Which of the 10 crystals of space group I-4m2 reaches a bulk modulus of 163 GPa, within 4 GPa, follows from calculations with MACE-MPA-0 in MACE, run for one candidate at a time.

The following table gives the formation energy of each candidate from earlier calculations.

```
candidate,formation energy (eV/atom)
ErNiRuSi2,-0.87
In5As2P3,-0.24
ScTaO4,-3.37
In5SbAs4,-0.21
LaFePtSi2,-0.85
Zn2CuO3,-1.19
GaIn2SbAs2,-0.20
LaGdSi4,-0.63
AlGa2Bi3,0.03
MgTi2Ga,-0.11
```

Earlier results for crystals of space group I-4m2 show that those with a higher formation energy mostly have a lower bulk modulus. This guides the choice of candidates. A calculation for LaFePtSi2, the first candidate, gives a bulk modulus of 112 GPa. The value is too low, so Zn2CuO3, with a lower formation energy of -1.19 eV/atom, comes next and gives 120 GPa. A straight line through the last two results puts the target at a formation energy of about -3.02 eV/atom. Among the remaining candidates, ScTaO4 comes nearest (-3.37 eV/atom) and gives 165 GPa. This matches the target of 163 GPa, and the search ends after three runs.